## Finding a crystal with a given substitution energy among gallium-doped crystals that contain carbon

In this example we search 12 gallium-doped crystals that contain carbon for a substitution energy of 0.638 eV, allowing 0.070 eV, and we calculate the substitution energy of one candidate at a time with PET-OMAD-S in UPET 0.3.1. The table below gives the change in volume per atom of every candidate, taken from earlier calculations.

```
candidate   crystal structure                                                                 defect  change in volume (%)
SiGe4C5                    Cm                                             Ga-doped, cell of 30 atoms                 -0.01
V2AlC                P6_3/mmc                                             Ga-doped, cell of 32 atoms                 -0.14
Si3GeSnC3                P3m1                                             Ga-doped, cell of 32 atoms                  0.10
HfSiC2                    R3m                                             Ga-doped, cell of 48 atoms                  0.64
CdSiTeC                  P3m1                                             Ga-doped, cell of 36 atoms                 -0.02
Si3Ge3C2                 P3m1                                             Ga-doped, cell of 32 atoms                  0.58
Zr2TaSiC4                P3m1                                             Ga-doped, cell of 32 atoms                  1.00
WMoSi2C4                 P3m1                                             Ga-doped, cell of 32 atoms                  1.14
Ti4AlAsC2               P-6m2                                             Ga-doped, cell of 32 atoms                 -0.25
Si4Ge2SnC3                R3m                                             Ga-doped, cell of 30 atoms                 -0.08
Si5Ge3C2                  R3m                                             Ga-doped, cell of 30 atoms                 -0.22
Zr4AlCdC2               P-6m2  Ga-doped, −0.75% biaxial strain in the (0001) plane, cell of 32 atoms                 -0.29
```

Among gallium-doped crystals that contain carbon, a larger change in volume per atom has mostly gone together with a higher substitution energy in earlier results. We use this trend to decide which candidate to try next.

The search opens with Ga-doped Si3Ge3C2, whose calculated substitution energy is -0.524 eV. Since the value is too low, the search turns to a larger change in volume per atom, choosing Ga-doped WMoSi2C4 (1.14 %). It gives 1.629 eV. A straight line through the last two results puts the target at a change in volume per atom of about 0.88 %. Of the crystals left, Ga-doped Zr2TaSiC4 comes nearest, with 1.00 %, and it gives 0.505 eV. So the search comes to an end without finding the crystal. If the guiding rule holds, its change in volume per atom ought to lie between 1.00 % and 1.14 %, and the results gathered so far agree with that, but no candidate we have not yet tried has a change in volume per atom in this range. The closest value we obtained was 0.505 eV, for Ga-doped Zr2TaSiC4.